What shear strain between [11-20] and [1-100] brings the minimum direct gap of Ca2HN (P-3m1) to 1.58 eV? We accept anything within 0.01 eV and find it with PBE calculations in GPAW. Keep in mind that runs are possible only at 0, +1.5, +3 and +4.5 %, and at no other setting.

Starting at 0 %, we get 1.82 eV. Since the first run sat at one end of the range and its value was already too high, there is only one direction left to go. So we move to +1.5 %, which gives 1.74 eV. Putting a straight line through the last two results puts the target at roughly +4.5 %. The closest setting is +4.5 %, and there we get 1.58 eV. That falls within the tolerance, so we are done.